A screen of crystals of space group Imma for a chosen formation energy

We sought, among 12 crystals of space group Imma, one with a formation energy of -1.70 eV/atom, within 0.10 eV/atom. The formation energy was calculated for one candidate at a time, using r2SCAN in VASP 6.6.1. Earlier calculations provide the mean nearest-neighbour distance for every candidate, as given below.

```
candidate  mean nearest-neighbour distance (Å)
HfTiSe4                                  2.594
Sr2ZrHfP4                                2.738
TiSnO3                                   2.068
TiSnSe4                                  2.606
GaInAs2                                  2.719
HfSnSe4                                  2.687
Zr3NbN4                                  2.246
SiGe2                                    2.409
LiPTeO6                                  1.789
ZrSnSe4                                  2.699
WMo                                      2.739
SrSnO3                                   2.149
```

For crystals of space group Imma, earlier results indicate that the formation energy is mostly higher where the mean nearest-neighbour distance is larger. This served as a guide in the search.

1. Starting with Sr2ZrHfP4, we obtain a formation energy of -1.25 eV/atom.
2. Being too high, the value calls for a smaller mean nearest-neighbour distance. For HfTiSe4, with 2.594 Å, the result is -1.41 eV/atom.
3. Following the linear estimate of about 2.333 Å for the mean nearest-neighbour distance, the next candidate was SiGe2 (2.409 Å), which yields 0.01 eV/atom.
4. Moving away from the target, the result of SiGe2 shows that the mean nearest-neighbour distance is not the only relevant factor. We continued with further candidates. With the value above the target, we turned to LiPTeO6, whose mean nearest-neighbour distance is smaller at 1.789 Å, giving -1.63 eV/atom.

Accordingly, this is the crystal being sought, found after four runs.